**Screening crystals that contain gallium for a given maximum zone-centre phonon frequency without LO shift**

Aim: among 12 crystals that contain gallium, find one with a maximum zone-centre phonon frequency without LO shift of 559.47 cm⁻¹ (tolerance 10.00 cm⁻¹). Each candidate is calculated in turn with r2SCAN+D4, using the unnamed code.

The mean atomic mass of each candidate is already known:

```json
[
  {"candidate": "MgAlGaSe4", "structure": "I-4", "mean atomic mass (u)": 62.4},
  {"candidate": "GaN", "structure": "wurtzite", "mean atomic mass (u)": 41.9},
  {"candidate": "AgGaS2", "structure": "I-42d", "mean atomic mass (u)": 60.4},
  {"candidate": "Ga3InTeSe3", "structure": "P3m1", "mean atomic mass (u)": 86.1},
  {"candidate": "Ga3InSe2S2", "structure": "P3m1", "mean atomic mass (u)": 68.3},
  {"candidate": "Ga2AsP", "structure": "P3m1", "mean atomic mass (u)": 61.3},
  {"candidate": "GaP", "structure": "R-3m", "mean atomic mass (u)": 50.3},
  {"candidate": "GaN", "structure": "zinc blende", "mean atomic mass (u)": 41.9},
  {"candidate": "GaTe", "structure": "P6_3/mmc", "mean atomic mass (u)": 98.7},
  {"candidate": "GaS", "structure": "Pnnm", "mean atomic mass (u)": 50.9},
  {"candidate": "LiGaSe2", "structure": "I-42d", "mean atomic mass (u)": 58.7},
  {"candidate": "GaIn2Sb2P", "structure": "P3m1", "mean atomic mass (u)": 95.6}
]
```

In earlier results for crystals that contain gallium, a lower maximum zone-centre phonon frequency without LO shift was mostly found together with a higher mean atomic mass. This steers the choice.

The first crystal calculated is GaTe, giving 287.73 cm⁻¹. Result below target. Next candidate LiGaSe2, whose mean atomic mass of 58.7 u is lower. It gives 350.60 cm⁻¹. Since the last result is too low, tried GaN (zinc blende) (a lower mean atomic mass, 41.9 u) and got 553.89 cm⁻¹. Match found: this is the crystal that was looked for. Search closed.